Target: a Fermi velocity of 10.097 ×10⁵ m/s for Li2AuGe (F-43m), within 0.020 ×10⁵ m/s. The setting to vary is the pressure. All runs use PBE in SIESTA 5.4.2. Settings are fixed in advance. They are 0, 1.5, 3 and 4.5 GPa, and runs are possible at these only.

A first calculation at 0 GPa gives 9.681 ×10⁵ m/s. No setting lies past the one used first. That first value was too low. The search can therefore move in one direction only. It moves to 3 GPa, which gives 9.974 ×10⁵ m/s. A straight line through the last two runs reaches the target at about 4.3 GPa. The nearest available setting is 4.5 GPa. It gives 10.109 ×10⁵ m/s. The result meets the target of 10.097 ×10⁵ m/s within the tolerance. The search stops after three runs.